Calculations with HSE06 in the unnamed code are used to find the pressure at which the minimum direct gap of Ba3Ti2SnO9 (P4/mmm) comes to 3.41 eV, allowing a deviation of 0.01 eV. These calculations start from structures that had been relaxed with PBE. Calculations can be performed only at the following settings: 0, 4, 8 and 16 GPa.

At 0 GPa, the starting point, the result is 3.36 eV. The search began at a setting at the edge of the range, where the value proved too low. This leaves settings on a single side, of which 8 GPa comes next. Its result is 3.46 eV. A straight line through the last two runs reaches the target at about 4.0 GPa. The nearest available setting is 4 GPa, which gives 3.41 eV. It agrees with the target of 3.41 eV within the tolerance, which concludes the search.